Which of 8 crystals of space group R-3c that contain oxygen has a band gap of 4.4 eV, within 0.2 eV? You calculate the band gap for one candidate at a time with PBEsol+D3 in SIESTA 5.4.2.

The following table shows, for each candidate, the mean nearest-neighbour distance that earlier calculations report.

```json
[
  {"candidate": "LaAlO3", "mean nearest-neighbour distance (Å)": 2.016},
  {"candidate": "KBiO3", "mean nearest-neighbour distance (Å)": 2.242},
  {"candidate": "SrCO3", "mean nearest-neighbour distance (Å)": 1.540},
  {"candidate": "In2O3", "mean nearest-neighbour distance (Å)": 2.138},
  {"candidate": "LiBiO3", "mean nearest-neighbour distance (Å)": 1.943},
  {"candidate": "CaCO3", "mean nearest-neighbour distance (Å)": 1.507},
  {"candidate": "MgCO3", "mean nearest-neighbour distance (Å)": 1.457},
  {"candidate": "BaCO3", "mean nearest-neighbour distance (Å)": 1.573}
]
```

For crystals of space group R-3c that contain oxygen, previous calculations show that mean nearest-neighbour distance and band gap mostly move in opposite directions. A larger mean nearest-neighbour distance thus points to a smaller band gap, and we choose accordingly.

The search begins with LiBiO3. The calculation yields a band gap of 0.4 eV. To raise the value, you take MgCO3, with a smaller mean nearest-neighbour distance (1.457 Å), and obtain 4.9 eV. A straight line through the two latest results reaches the target at a mean nearest-neighbour distance of about 1.511 Å. The best match left is CaCO3 (1.507 Å), and it yields 5.0 eV. CaCO3 goes against the rule of thumb and takes the value further from the target. Clearly the mean nearest-neighbour distance alone does not decide, and you carry on. To bring the value down, you take BaCO3, with a larger mean nearest-neighbour distance (1.573 Å), and obtain 4.5 eV. The value is close enough to 4.4 eV, so this crystal is the answer.